## The volume per atom of Al2AsP (R3m) as a function of share of Al replaced by Ga

The question considered here is the share of Al replaced by Ga at which Al2AsP (R3m) attains a volume per atom of 22.260 Å³, with a tolerance of 0.007 Å³. Calculations with PET-OMat-S, carried out in UPET 0.3.1, are used to answer it. Calculations are available only at 0, 25, 50, 75 and 100 %.

The first run, at 25 %, gives 22.195 Å³. This is below the target. As a single run does not show which direction to take, a second run is made at 50 %. It gives 22.233 Å³. On a linear estimate from the last two points, the target would be met at about 68 %. A run at 75 %, the nearest setting available, gives 22.263 Å³. This lies within the tolerance, and no further runs are required.